Calculations with PET-OMAD-S in UPET were used to find the share of Ti replaced by Sc that brings the lattice parameter c of TiN (rock salt) to 4.2890 Å within 0.0100 Å. Calculations are available only at 0, 33.3, 66.7 and 100 %.

The first run, at 100 %, gives 4.4660 Å.

A value that is too high at the very end of the range leaves only the settings on one side to be tried, and the search accordingly moved to 66.7 %, where the result was 4.3689 Å.

A straight line through the last two runs reaches the target at about 39 %. The nearest available setting is 33.3 %, which gives 4.2841 Å.

This meets the target within the tolerance, so the search terminates.